Determination of the share of Rb replaced by Cs at which Rb (bcc) attains a target mean nearest-neighbour distance

We searched for the share of Rb replaced by Cs that brought the mean nearest-neighbour distance of Rb (bcc) to 5.1514 Å, within 0.0200 Å, using PET-OMAD-S calculations performed with UPET 0.3.1. The grid of settings comprised 0, 25, 50, 75 and 100 % only.

The search began at 25 %, where the value was 4.8961 Å. The value was too low. To establish which way to proceed, a second run was carried out at 50 %, with the result 5.0021 Å. According to a linear estimate based on the last two runs, the target lay at about 85 %. The next run was therefore made at 75 %, giving 5.0437 Å. The value had moved towards the target without reaching it, so the search continued in the same direction at 100 %, giving 5.1395 Å. With this result inside the tolerance, the search ended.